We search 14 crystals that contain oxygen for a band gap of 2.04 eV, within 0.20 eV. Each candidate is calculated in turn with revTPSS in VASP 6.6.1.

The following table lists the formation energy of the candidates. All values come from earlier calculations.

```
candidate,formation energy (eV/atom)
Ca2MgP2O8 (R-3m),-2.7264
SrCaO2 (P4/mmm),-2.8424
BSbO4 (P6_422),-1.4532
BaBiO3 (Fm-3m),-1.8913
TiSi2SnO8 (Pmmm),-2.3572
Ba2ZrPbO6 (Fm-3m),-2.5625
Ca2NbAlO6 (Fm-3m),-2.9361
BaBiO3 (C2/m),-1.9136
Si3GeO8 (C2/m),-2.4657
Zr2SiGeO8 (Imm2),-2.6673
Sr2ZnTeO6 (Fm-3m),-2.0598
HfSiSn2O8 (Cmmm),-2.3202
Li2TaNbO6 (R-3),-2.5176
LuYO3 (P3m1),-3.6213
```

Earlier work on crystals that contain oxygen shows a trend. A higher formation energy mostly comes with a smaller band gap. The next candidate is chosen with this in mind.

For Ca2MgP2O8, the first candidate, the band gap is 4.96 eV.

This lies above the target. We therefore try BSbO4, whose formation energy is higher, at -1.4532 eV/atom. Its result is 2.24 eV.

This meets the target of 2.04 eV, so the search ends here.